**Finding the biaxial strain in the (0001) plane that gives C (P6_3/mmc) a set density**

Find, with r2SCAN+rVV10 in the unnamed plane-wave code, the biaxial strain in the (0001) plane that gives C (P6_3/mmc) a density of 2.292 g/cm³ within 0.007 g/cm³. The calculations can be run at 0, +1, +2 and +3 % and at no other setting.

The run at +3 % comes out at 2.147 g/cm³. Value too low. Since stretching a crystal usually lowers its density, next: +1 %, giving 2.242 g/cm³. Drawing a straight line through the last two results gives roughly −0.1 %. The closest setting, 0 %, yields 2.292 g/cm³. The result is close enough to 2.292 g/cm³, so the search is complete after three runs.